**Biaxial strain in the (0001) plane needed to reach a target minimum direct gap in GaAlN2 (P3m1)**

At which biaxial strain in the (0001) plane does the minimum direct gap of GaAlN2 (P3m1) reach 4.152 eV, within 0.010 eV? This is answered here by calculations with HSE06@PBE in GPAW. Before these calculations, the structures had been relaxed with another method, PBEsol. The runs were limited to -2, -1, 0, +1 and +2 %, and any answer has to be chosen from among these settings.

At −1 %, the starting point, the result is 4.129 eV.
The value falls short of the target, but from one run the direction cannot be known. A second run at +1 % gives 4.006 eV.
The last step went the wrong way, so the next run is on the other side, at −2 %. It gives 4.159 eV.
This meets the target within the tolerance, and the search stops after three runs.